In this exercise we ask at which biaxial strain in the (100) plane the density of Pt4Si3Ge (Pm) reaches 13.24 g/cm³, within 0.02 g/cm³. We answer the question with LDA calculations in SIESTA 5.4.2. The calculations in this exercise can only be run at the following settings: -3.6, -2.4, -1.2 and 0 %.

A first run at 0 % gives a value of 12.90 g/cm³. Our current result is too low, and we know that stretching a crystal usually lowers its density. This tells us which side of the range to search, and the next run, with -2.4 %, gives 13.15 g/cm³.

A linear estimate from the last two runs puts the target at roughly -3.3 %. The nearest setting available is -3.6 %, which gives 13.25 g/cm³. That meets the target of 13.24 g/cm³: at -3.6 % the value is 13.25 g/cm³, and the search ends after three runs.